At which pressure does the band gap of ScAl2GaN4 (P-42m) reach 3.122 eV, within 0.002 eV? Calculations with PBEsol in Quantum ESPRESSO answer this. Only the values 0, 5, 10 and 15 GPa can be sampled in the calculations.

At 0 GPa, the first run gives 2.959 eV. Run one used the outermost setting, and the value came out too low. The remaining settings are all on one side. The search moved to 5 GPa. This run gave 3.112 eV. The direction was right, but the step was too small. A run further on, at 10 GPa, gives 3.118 eV. A straight line through the last two runs reaches the target at about 13.3 GPa. The nearest available setting is 15 GPa, which gives 3.122 eV. This is within the tolerance of the target. The search ends here.